Which of 9 crystals of three elements comes to a volume per atom of 26.6 Å³, within 0.9 Å³, was determined through successive RPBE calculations in GPAW 26.7.0, one candidate per run. For all candidates, the mean atomic mass is known beforehand, as shown below.

```
candidate  structure  mean atomic mass (u)
ZrHfN2        P4/mmm                  74.4
InAlN2          R-3m                  42.5
BeCo2Ge      Heusler                  49.9
Ge4Te3S        Pm-3m                  88.2
MgZnTe2        P-4m2                  86.2
LaMn2Si2      I4/mmm                  61.0
Mg3ZnTe4       P-43m                  81.1
InAlN2          P3m1                  42.5
CdHgS2         P-4m2                  94.3
```

For crystals of three elements, earlier calculations indicate that the volume per atom is mostly larger where the mean atomic mass is higher. The search made use of this.

1. A calculation for ZrHfN2, the first candidate, yields 12.1 Å³.
2. The result lies below the target, and the search moves to a higher mean atomic mass. For CdHgS2 (94.3 u) the calculation yields 27.6 Å³.
3. According to a linear estimate, the target corresponds to a mean atomic mass of about 93.0 u. The candidate closest to this among those left is Ge4Te3S (88.2 u), with a result of 26.2 Å³.

Its result meets the target of 26.6 Å³ within the tolerance, which identifies it as the crystal sought.